This search looks for the biaxial strain in the (0001) plane that brings the volume per atom of AlGa2AsP2 (P3m1) to 20.292 Å³ within 0.060 Å³. All runs use PET-OMAD-S in UPET. We can run the calculations at -3.6, -2.4, -1.2 and 0 %, and at no other settings.

Starting at 0 %, the calculation gives 21.044 Å³. So far the result is too high. It is known that stretching a crystal usually gives it more volume. Following this, the search moves to -1.2 % and obtains 20.671 Å³.

Next, -2.4 % is chosen as the setting nearest to -2.4 %, where a straight line through the last two runs meets the target. It gives 20.303 Å³. This lies within the tolerance, so the search ends here.